The aim of this search is the biaxial strain in the (001) plane that brings the mean nearest-neighbour distance of In6As4PN (Pmm2) to 2.433 Å within 0.002 Å. All runs use PBEsol in Quantum ESPRESSO. Runs are possible only at -2.4, -1.2, 0, +1.2 and +2.4 %, so the answer has to come from these settings.

My first calculation was at 0 %. The result is 2.447 Å. The value so far was too high. Since stretching a crystal usually moves its atoms apart, I moved to -1.2 %, on the side this points to, and obtained 2.439 Å. Fitting a line to the last two runs puts the target at about -2.1 %, so I went to -2.4 % as the nearest setting. It gives 2.432 Å. This meets the target within the tolerance, so I concluded the search after three runs.

For reference, here are the runs from this report in the order in which I carried them out.

\begin{tabular}{lr}
\hline
strain (\%) & mean nearest-neighbour distance (Å) \\
\hline
0 & 2.447 \\
-1.2 & 2.439 \\
-2.4 & 2.432 \\
\hline
\end{tabular}